Screening of crystals that contain scandium for a prescribed density

From 12 crystals that contain scandium, a crystal with a density of 6.46 g/cm³, within 0.30 g/cm³, is to be found. Candidates are calculated singly with PBE in VASP. Each candidate is listed below together with its known mean atomic mass.

```
candidate,structure,mean atomic mass (u)
Sc5Al3N8,P3m1,26.1
ScAlN2O8,C2,19.0
Sc3CuRu2,P-3m1,66.8
Sc2GaInN4,C2,41.3
Sc2ZnPt,Heusler,87.6
ScTaPb4,F222,175.8
Sc4AlGeC2,P-6m2,37.9
YScPdO4,I4mm,43.5
ScAl2GaN4,P4mm,28.1
ScAl2InN4,P3m1,33.7
ScHf3N4,Pm-3m,79.6
ScGa2In3N6,P3m1,51.1
```

For crystals that contain scandium, earlier calculations indicate that the density is mostly higher where the mean atomic mass is higher. Candidates are selected with this in mind. A density of 4.33 g/cm³ is obtained for ScAl2InN4, the first candidate. Too low. A higher mean atomic mass is chosen next, that of Sc3CuRu2 (66.8 u), which yields 6.63 g/cm³. The search among the crystals ends here, since this one fulfils the condition.